We sought, among 12 crystals that contain zirconium, a crystal with a longitudinal speed of sound of 6.17 km/s, within 0.08 km/s. The longitudinal speed of sound was calculated for one candidate at a time with PBEsol in VASP.

The following table gives the known mean atomic mass for every candidate.

```
candidate     structure  mean atomic mass (u)
Zr3Al3Cu2Pd       P-62m                  65.3
ZrAl3        Cu3Au type                  43.0
Mg4ZrSnO8          P2/m                  31.1
Zr3TiNi4Sn4       P-43m                  85.9
Zr2AlSi2           Immm                  53.1
ZrAlC2             R-3m                  35.6
ZrTiS2             P4mm                  50.8
ZrHfCO             P3m1                  74.4
ZrAg             P4/nmm                  99.5
ZrAlCu2         Heusler                  61.3
Zr3HfO8           I-42m                  48.3
Zr2HfC3          I4/mmm                  66.2
```

The choice of the next candidate draws on earlier results for crystals that contain zirconium, in which a higher mean atomic mass was mostly accompanied by a lower longitudinal speed of sound. The calculation for Zr3Al3Cu2Pd, the first candidate, gives 5.99 km/s. The value lies below the target. The next candidate, ZrAlCu2, has a lower mean atomic mass of 61.3 u and yields 5.51 km/s. For ZrAlCu2, the value departs from the target instead of approaching it. The mean atomic mass alone therefore does not account for the trend. Being below the target, this result points to a lower mean atomic mass. Zr3HfO8, with 48.3 u, was therefore calculated next and gives 6.37 km/s. Joining the last two points by a straight line suggests a mean atomic mass of roughly 51.3 u. We therefore calculated ZrTiS2 (50.8 u), the closest of those left, obtaining 6.17 km/s. Its value matches the target of 6.17 km/s within the tolerance, so this is the crystal being looked for.